How to search crystals that contain aluminium for a target band gap

Here we search among 14 crystals that contain aluminium for a band gap of 3.2 eV. A result within 0.2 eV counts as a match. We calculate the candidates one after another with PBEsol in ABINIT. The crystal structures used here were relaxed beforehand with a different method, PBE.

For each candidate, the mean atomic mass is already available. The table below lists it.

```
candidate,structure,mean atomic mass (u)
Al2O3,Pnnm,20.4
GaAlAs2,R3m,61.6
AlGa2In3N6,P3m1,49.6
Y3Al2BN6,P3m1,34.6
ScAlGaInS6,R3,44.9
AlSb,wurtzite,74.4
AlInP2,P-4m2,50.9
Al2O3,R-3c,20.4
CaAl2,cubic Laves,31.3
Al2O3,R3m,20.4
Sc2AlN3,P-3m1,26.5
AlGaO3,R-3,28.9
Al2GaInO6,R3,33.5
AlIn,P4/mmm,70.9
```

When we choose among the candidates, a pattern from earlier results helps. In crystals that contain aluminium, those with a higher mean atomic mass mostly have a smaller band gap. To begin, we calculate GaAlAs2 and obtain a band gap of 0.6 eV. Since the value is too low, a crystal with a lower mean atomic mass is chosen next. This is Y3Al2BN6, with 34.6 u, and it gives 1.6 eV. Too low, so next comes Al2O3 (Pnnm) with a lower mean atomic mass of 20.4 u, giving 3.3 eV. This falls within the tolerance, so the search is complete after three runs, and this crystal is our answer.